Finding the biaxial strain in the (001) plane that gives BaCaTi2O6 (P4/mmm) a chosen volume per atom

Goal: a volume per atom of 12.095 Å³ for BaCaTi2O6 (P4/mmm), within 0.030 Å³, by choosing the biaxial strain in the (001) plane. Method: rigid-ion Morse, run in LAMMPS 22 Jul 2025. Runs are available only at -1.5, 0, +1.5 and +3 %.

At +1.5 %, the first run yields 12.298 Å³. So far the value is too high. We know that stretching a crystal usually gives it more volume. The search therefore moves to 0 %. The result is 12.113 Å³. This meets the target within the tolerance. The search took two runs.